# Screening crystals of two elements for a specified elastic constant C44

This record addresses the following question: which of 9 crystals of two elements has an elastic constant C44 of 11.2 GPa, within 2.0 GPa? The elastic constant C44 is calculated for one candidate at a time with MACE-MPA-0 in MACE 0.3.16. Earlier calculations give the following values of volume per atom for the candidates.

| candidate | structure | volume per atom (Å³) |
|---|---|---|
| Si13Ge | R3m | 20.6 |
| BaSr3 | Fm-3m | 56.2 |
| NiSi2 | fluorite | 13.5 |
| CuAu | P4/mmm | 15.1 |
| MgSe | zinc blende | 27.1 |
| Al2Mo | P6/mmm | 15.0 |
| Ti3N2 | R-3m | 11.2 |
| BN | wurtzite | 5.9 |
| LiPd | CsCl type | 13.5 |

The choice of candidate is guided by earlier results for crystals of two elements: where the volume per atom is larger, the elastic constant C44 is mostly lower.

1. The search starts with CuAu, which gives 65.0 GPa.
2. As the result exceeds the target, the next candidate should have a larger volume per atom. Si13Ge, with 20.6 Å³, yields 42.1 GPa.
3. The straight line through the two most recent results reaches the target at a volume per atom of about 28.0 Å³. MgSe, whose volume per atom of 27.1 Å³ is nearest, yields 26.7 GPa.
4. The value is above the target. Next comes a crystal with a larger volume per atom: BaSr3, at 56.2 Å³. Its result is 11.3 GPa.

The search therefore ends with this crystal, having required four runs in total.